### Tuning the mean nearest-neighbour distance of HfAlC2 (R-3m) through the biaxial strain in the (0001) plane

For HfAlC2 (R-3m), the biaxial strain in the (0001) plane is varied until the mean nearest-neighbour distance reaches 2.2483 Å within 0.0020 Å. Each run is an LAK calculation in VASP 6.6.1. The data set covers -1, 0, +1 and +2 % and no intermediate settings.

A first calculation at 0 % yields 2.2297 Å. So far the result is too low, and stretching a crystal usually moves its atoms apart. This points to +1 % as the next setting. It gives 2.2415 Å. Following a straight line through the last two points, the target should be reached near +1.6 %. At +2 %, the closest available setting, the result is 2.2534 Å. Neither +1 % nor +2 % gives a result within the tolerance, even though these neighbouring settings enclose the target of 2.2483 Å. The better of the two is +2 %, at 2.2534 Å. A linear estimate between them puts the target at about +1.6 %.